## Which pressure gives the wanted lattice parameter a for AlNi (CsCl type)

This search looks for the pressure that gives AlNi (CsCl type) a lattice parameter a of 2.808 Å. The tolerance is 0.003 Å. Each run uses r2SCAN in the unnamed plane-wave code. The search is limited to 0, 3, 6, 9 and 12 GPa. Runs cannot be made at any other setting.

The search starts at 3 GPa. The result is 2.848 Å. So far the result is too high. Since pressure usually shortens the lattice parameters, the search moves to 6 GPa. That run gives 2.833 Å. The last two runs define a straight line. It meets the target near 11.0 GPa. The run is made at 12 GPa, the nearest setting, and gives 2.807 Å. This is within the tolerance. The search ends.

This table repeats each run described above. The rows keep the original order.

| pressure (GPa) | a (Å) |
|---|---|
| 3 | 2.848 |
| 6 | 2.833 |
| 12 | 2.807 |